For Ir2Se3 (Pbcn), the aim is a mean nearest-neighbour distance of 2.469 Å, within 0.002 Å. The biaxial strain in the (001) plane is varied, and each setting is calculated with PBEsol in CP2K. Runs can be carried out at -1.5, 0, +1.5 and +3 %, and at no other setting.

The first setting tried is 0 %. It gives 2.459 Å.

The value so far is too low. It is known that stretching a crystal usually moves its atoms apart. The next run therefore uses +1.5 %, which gives 2.470 Å. This meets the target of 2.469 Å within the tolerance. Two runs were needed in total.